# Which thickness of a film with (10-10) faces gives the band gap we want for Sc2InN3 (P-3m1)

This search looks for the thickness of a film with (10-10) faces at which the band gap of Sc2InN3 (P-3m1) hits 0.333 eV to within 0.002 eV, using PBEsol as implemented in the unnamed code. Runs are possible only at 5.6, 8.4, 11.2 and 14 Å.

Starting point: 5.6 Å, which gives 0.000 eV.

Because the first run already used an extreme setting and its value was too low, the search can only move in one direction. We tried 11.2 Å next, which gives 0.333 eV. That meets the target of 0.333 eV within the tolerance, so no further runs are needed.